The question is which of 10 crystals of two elements has a minimum direct gap of 5.595 eV, to within 0.080 eV. We answer it with revPBE calculations in GPAW 26.7.0, one candidate at a time. Before these calculations, the crystal structures are relaxed with PBEsol.

Each candidate's mean atomic mass, known in advance, appears in the table below.

| candidate | structure | mean atomic mass (u) |
|---|---|---|
| GeO2 | P6_3/mmc | 35 |
| SnO2 | P6_3/mmc | 50 |
| GeO2 | P3_121 | 35 |
| CaTe | P6_3/mmc | 84 |
| GeO2 | P6_222 | 35 |
| GeO2 | I4_1/amd | 35 |
| ZnS | wurtzite | 49 |
| SiO2 | P6_3/mmc | 20 |
| Ga2O3 | R-3c | 37 |
| PbSe | rock salt | 143 |

In earlier results for crystals of two elements, the minimum direct gap is mostly smaller where the mean atomic mass is higher. This guides which candidate we examine next.

We start with GeO2 (P6_3/mmc), whose minimum direct gap comes out at 2.931 eV.

Being below the target, this points to a crystal with a lower mean atomic mass, and SiO2, at 20 u, yields 5.650 eV.

The result identifies this crystal as the one sought.